The aim is to find the pressure at which the lattice parameter a of ZnCo3NiCu3 (P-6m2) equals 4.9062 Å to within 0.0030 Å. Calculations were performed with PBEsol in VASP. Calculations are available only at 0, 2, 4, 6 and 8 GPa.

The first run, at 4 GPa, gives 4.9330 Å.

Because pressure usually shortens the lattice parameters and the present value is too high, setting 8 GPa was taken next. It gave 4.9044 Å. This meets the target: 8 GPa, with 4.9044 Å, after two runs.